Which of 9 crystals of space group P6_3mc that contain sulfur has a band gap of 0.784 eV, within 0.030 eV? The band gap is calculated with PBE in Quantum ESPRESSO 7.5 for one candidate at a time. The crystal structures were relaxed beforehand with PBE+D3(BJ).

The table lists the mean atomic mass of each candidate, known beforehand.

```
candidate  mean atomic mass (u)
HfTeS                    112.72
MoSeS                     68.99
SnSeS                     76.58
ReSeS                     99.08
ReTeS                    115.29
TaSeS                     97.33
MoTeS                     85.20
SnS2                      60.94
WTeS                     114.50
```

The choice relies on earlier results for crystals of space group P6_3mc that contain sulfur: where the mean atomic mass is higher, the band gap is mostly smaller.

The search begins with ReTeS, which gives 0.000 eV.

That is too low. Next comes a crystal with a lower mean atomic mass: SnSeS, at 76.58 u. It gives 0.617 eV.

By a linear estimate from the last two results, the target lies at about 66.10 u in mean atomic mass. Next is MoSeS (68.99 u): 0.665 eV.

The value is too low. SnS2, with a lower mean atomic mass of 60.94 u, comes next and gives 1.028 eV.

In total, four runs were made. The wanted mean atomic mass was expected between 60.94 u and 68.99 u, judging by the results and the rule that directed the search. The untried candidates all lie outside this range. The closest result belongs to MoSeS: 0.665 eV.